The question addressed here is which biaxial strain in the (111) plane yields a density of 3.374 g/cm³ for CaO (rock salt), within 0.008 g/cm³. It is answered by r2SCAN+D3(BJ)-ATM calculations in the unnamed code. Runs can be carried out at -1.6, -0.8, 0, +0.8 and +1.6 % and at no other settings.

Starting at 0 %, the calculation yields 3.412 g/cm³. Because stretching a crystal usually lowers its density, and the current value is too high, the search was moved to +1.6 %. There, 3.338 g/cm³ was obtained.

The straight line through the two latest values crosses the target at roughly +0.82 %. Accordingly, +0.8 % is chosen as the nearest available setting, and 3.374 g/cm³ is obtained. This result meets the target within the tolerance. The search was accordingly concluded, three runs having been made in all.